**Which of the crystals that contain tellurium has the density we want**

I used PBE in VASP to find which of 13 crystals that contain tellurium reaches a density of 4.845 g/cm³. The tolerance was 0.100 g/cm³, and each run covered one candidate.

For all candidates, the mean atomic mass is known beforehand:

| candidate | mean atomic mass (u) |
|---|---|
| ScGaTeSe2 (P3m1) | 80.0 |
| In2Te2O (P-6m2) | 100.2 |
| Sn2Te (Cm) | 121.7 |
| Be3Te2Se (Immm) | 60.2 |
| SnTe3 (P-62m) | 125.4 |
| Sn2Bi2Te (P-3m1) | 156.6 |
| InWTe3 (R32) | 136.3 |
| Cd2HgTe3 (P3m1) | 134.7 |
| GeSb2Te4 (I-4m2) | 118.1 |
| BeTe (I4mm) | 68.3 |
| Pt3Te (P4/mmm) | 178.2 |
| Si3Bi2Te2 (I4/mmm) | 108.2 |
| GeSbTe3 (P6/mmm) | 115.4 |

Earlier results tell us something about crystals that contain tellurium. When the mean atomic mass is higher, the density is mostly higher too. I relied on that. I started with InWTe3, which gives 7.432 g/cm³. That is too high. So the next candidate has a lower mean atomic mass: Si3Bi2Te2, at 108.2 u. It gives 6.145 g/cm³. The last two results, on a straight line, reach the target at a mean atomic mass near 79.8 u. Among the candidates left, ScGaTeSe2 is nearest with 80.0 u. It comes out at 4.888 g/cm³. That settles it, after three runs in total.